For a set of 12 crystals of four elements, the task is to find one with a maximum zone-centre phonon frequency without LO shift of 283.37 cm⁻¹, within 7.00 cm⁻¹. Candidates are calculated one by one with PET-MAD-S 1.6+D3(BJ) in UPET.

The candidates and their known mean atomic masses are listed in the table.

| candidate | structure | mean atomic mass (u) |
|---|---|---|
| GaCuBr2Cl2 | Cm | 60.66 |
| W2Mo2Te5S3 | Pm | 107.81 |
| CdAg2SnTe4 | I-42m | 119.66 |
| In3SbAsP | Cm | 95.35 |
| CaZnAsI | P3m1 | 76.82 |
| InB5PN5 | Cm | 22.49 |
| ZnCdSb3I | Cc | 111.66 |
| Ga3In5Se6S2 | P3m1 | 82.58 |
| Bi2Sb2Te5S | Pm | 133.15 |
| Ga2In2SeS3 | P3m1 | 68.03 |
| Sb6Te4Se4S | Cm | 105.93 |
| Cs2Sn2Br3Cl3 | Pmm2 | 84.93 |

The next candidate was chosen using a trend from earlier results for crystals of four elements: a higher mean atomic mass mostly goes with a lower maximum zone-centre phonon frequency without LO shift. Starting with Sb6Te4Se4S, the calculated maximum zone-centre phonon frequency without LO shift is 193.63 cm⁻¹. This is too low, so a crystal with a lower mean atomic mass is next: Cs2Sn2Br3Cl3, whose mean atomic mass is 84.93 u. It gives 211.75 cm⁻¹. The result is below the target, so we choose a crystal with a lower mean atomic mass, namely CaZnAsI (76.82 u). It gives 279.73 cm⁻¹. This crystal meets the target within the tolerance, which ended the search after three runs.